## Worked example: the pressure at which Hf (hcp) reaches a given c-axis phonon-limited resistivity at 300 K

The task is to find the pressure at which Hf (hcp) has a c-axis phonon-limited resistivity at 300 K of 26.75 μΩ cm, within 0.20 μΩ cm. Each trial is a PBEsol calculation in the unnamed code. It should be borne in mind that the computations are limited to 0, 1, 2 and 4 GPa.

The first run, at 2 GPa, gives 27.14 μΩ cm.
Since the result is too high and its trend is not yet known, a second calculation is carried out at 0 GPa, giving 27.98 μΩ cm.
The last step went the wrong way, so the next run is on the other side, at 4 GPa. It gives 26.26 μΩ cm.
The target of 26.75 μΩ cm lies between the results for 2 GPa and 4 GPa, which are neighbouring settings, but neither result is within the tolerance. The closer of the two is 2 GPa, with 27.14 μΩ cm. A straight line between the two results reaches the target at about 2.9 GPa.

For reference, the following table gathers every run made in this exercise, in the order performed.

```
pressure (GPa)  c-axis phonon-limited resistivity at 300 K (μΩ cm)
2                                                            27.14
0                                                            27.98
4                                                            26.26
```